Using rev-vdW-DF2 in VASP 6.6.1, we search for the biaxial strain in the (0001) plane that gives GeBi4Te7 (P-3m1) a minimum direct gap of 0.361 eV, within 0.006 eV. At settings other than -1, -0.5, 0, +0.5 and +1 %, no runs could be done.

A first run at 0 % results in 0.390 eV. The value is too high. Since a single run does not show the direction, a second run follows at +0.5 %, giving 0.358 eV. This is within the tolerance, so the search ended after two runs. If the runs are interpolated, the setting for exactly 0.361 eV is about +0.453 %.